The task is to find a crystal among 14 crystals of three elements whose band gap is 6.2 eV. A deviation of 0.2 eV is allowed. We calculate one candidate after another with B3LYP in VASP. Structure relaxation was done separately, with PBEsol.

We already have the mean atomic mass of each candidate. The table shows these values.

```
candidate,mean atomic mass (u)
ScAl3N4 (Cm),22.7
Ga2SbP (P-4m2),73.0
CaCrO4 (I4_1/amd),26.0
CsPbI3 (P4/mbm),144.2
Na2PdI6 (Fm-3m),101.5
Sn2SeS3 (R-3m),68.8
AlInP2 (F-43m),50.9
HfGeO4 (Pmmn),52.5
YH3O3 (P6_3),20.0
MgGa2O4 (spinel),32.5
LuH3O3 (P6_3),32.3
ZrTiO4 (Cmmm),33.8
ZnGeO2 (Pm),42.5
Zn5Se2S3 (Cm),58.1
```

We know something about crystals of three elements from earlier results. When their mean atomic mass rises, their band gap mostly falls. So a candidate with a higher mean atomic mass likely has a smaller band gap. We begin with HfGeO4, which gives 3.0 eV. We are below the target. Next is ScAl3N4, with a lower mean atomic mass of 22.7 u. Its result is 5.6 eV. This is too low. So we pick a crystal with a lower mean atomic mass: YH3O3, with 20.0 u. It gives 6.3 eV. This is the crystal we were looking for. The search stops here.